## Looking for the strain along [100] under uniaxial stress that gives Li2ClF (P4/mmm) the wanted mean nearest-neighbour distance

Looking for the strain along [100] under uniaxial stress that puts the mean nearest-neighbour distance of Li2ClF (P4/mmm) at 2.273 Å to within 0.001 Å, using PET-OMAD-S calculations in UPET 0.3.1. The available settings are limited to -1.5, 0, +1.5 and +3 %, and the answer must be sought among these.

Starting point +1.5 %, result 2.284 Å.

Too high so far. To see which direction helps, a second run at +3 %: 2.274 Å. That matches 2.273 Å within the tolerance. Search finished.